# Search of crystals of four elements for a given formation energy

Target: formation energy of −0.7439 eV/atom, tolerance 0.1000 eV/atom, among 14 crystals of four elements. Formation energy is computed per candidate, using MACE-MPA-0 in MACE. Earlier calculations supply mean nearest-neighbour distance for all candidates, listed below.

```
candidate,structure,mean nearest-neighbour distance (Å)
TaNbAl12Mo2,Pmmm,2.6532
Nb4WC2N3,P-6m2,2.2190
ZrSi2GeO8,C2,1.6738
Lu4ZrSe4O4,C2/m,2.3545
Ba2LuRuO6,Fm-3m,2.2008
ZrGe2SnO8,P-1,1.9330
GaIn2BiSb2,Imm2,2.7963
BeCd5Se3S3,P3m1,2.5002
GaIn2Cu3O6,P-3m1,1.9327
CuGeAsS,R3m,2.3111
FeCo2Ni2Pd3,Pm,2.5490
ZnSiH2O4,Pm,1.3724
MnFeCoNi,P2/m,2.5047
Li4H3ClO3,P2_1/m,1.4673
```

Among crystals of four elements, earlier results link a larger mean nearest-neighbour distance to a higher formation energy in most cases. The search uses this to pick the next candidate.

First candidate: CuGeAsS. Formation energy: −0.2284 eV/atom. This is too high, so a crystal with a smaller mean nearest-neighbour distance comes next: Ba2LuRuO6, whose mean nearest-neighbour distance is 2.2008 Å. It gives −2.6296 eV/atom. Result too low. Next candidate Nb4WC2N3, mean nearest-neighbour distance 2.2190 Å, larger than before. Result −0.6798 eV/atom. This crystal is the one the search was looking for.